We look for the pressure that brings the lattice parameter a of InN (zinc blende) to 4.96 Å. A deviation of 0.01 Å is allowed. The method is MACE-MPA-0, in MACE. The choice of setting is limited to 0, 5, 10 and 15 GPa.

The first run is at 0 GPa. It gives 5.06 Å. So far the value is too high. Since pressure usually shortens the lattice parameters, we move to 10 GPa. The result is 4.94 Å. The target lies between the results at 0 GPa and 10 GPa. So the next run is at 5 GPa, between them. It gives 4.99 Å. The target 4.96 Å lies between the results for 5 GPa and 10 GPa. Neither result is within the tolerance. The closest is 10 GPa, with 4.94 Å. A straight line between the two results reaches the target at about 8.0 GPa.